Screening of crystals of space group R3 for a target minimum direct gap

Which of 17 crystals of space group R3 has a minimum direct gap of 3.9 eV, within 0.2 eV? The minimum direct gap is calculated with PBEsol in SIESTA 5.4.2, one candidate at a time. The mean atomic mass of the candidates, known in advance, is listed below.

<table>
<tr><th>candidate</th><th>mean atomic mass (u)</th></tr>
<tr><td>Na2Nb2S3O3</td><td>37.6</td></tr>
<tr><td>Hf2InCuO6</td><td>63.1</td></tr>
<tr><td>ScAl3O6</td><td>22.2</td></tr>
<tr><td>ScAl2GaO6</td><td>26.5</td></tr>
<tr><td>La4Y2O9</td><td>58.5</td></tr>
<tr><td>AlIn3O6</td><td>46.7</td></tr>
<tr><td>Y2AlN3</td><td>41.1</td></tr>
<tr><td>MgHf2ZnO6</td><td>54.3</td></tr>
<tr><td>GaInO3</td><td>46.5</td></tr>
<tr><td>MgZnSi2O6</td><td>24.2</td></tr>
<tr><td>NaLiNb2S6</td><td>40.8</td></tr>
<tr><td>TaNbAg2O6</td><td>58.6</td></tr>
<tr><td>LuGaO3</td><td>58.5</td></tr>
<tr><td>NaLiNb2Se6</td><td>69.0</td></tr>
<tr><td>NaLiNb2O6</td><td>31.2</td></tr>
<tr><td>Al3InO6</td><td>29.2</td></tr>
<tr><td>Sc3BiO6</td><td>44.0</td></tr>
</table>

Among crystals of space group R3, a higher mean atomic mass has mostly gone with a smaller minimum direct gap in earlier results, and the search uses this as a guide.

The search starts with TaNbAg2O6, which gives 1.7 eV. The value is too low. With a lower mean atomic mass of 37.6 u, Na2Nb2S3O3 is next and gives 1.1 eV. For Na2Nb2S3O3, the result moved the wrong way. The mean atomic mass is therefore not the only guide. To raise the result, a crystal with a lower mean atomic mass is taken: ScAl3O6 (22.2 u). Its result is 5.3 eV. By a linear estimate, the target lies at a mean atomic mass of about 27.3 u. The next candidate is ScAl2GaO6, nearest at 26.5 u, with a result of 4.3 eV. A straight line through the last two results puts the target at a mean atomic mass of about 28.2 u. Of the crystals left, Al3InO6 comes nearest (29.2 u) and gives 3.8 eV. This crystal meets the target of 3.9 eV within the tolerance and is the one that was looked for.